For AlN (wurtzite), the thickness of a film with (11-20) faces that gives an electron affinity of 3.5 eV, within 0.1 eV, is sought with LDA calculations in CP2K 2026.2. Before these calculations, each structure was relaxed with PBEsol. Available settings for runs: 4.7, 6.2, 7.8 and 9.3 Å, and none in between.

At 7.8 Å, the result is 3.1 eV. The value falls short of the target, and the right direction is not yet clear. At 6.2 Å, the result is 3.2 eV.

The step helped but fell short. A run further on, at 4.7 Å, yields 3.5 eV. The result lies within tolerance, and the search is complete after three runs.

Table of runs, in order of execution:

```
thickness (Å),electron affinity (eV)
7.8,3.1
6.2,3.2
4.7,3.5
```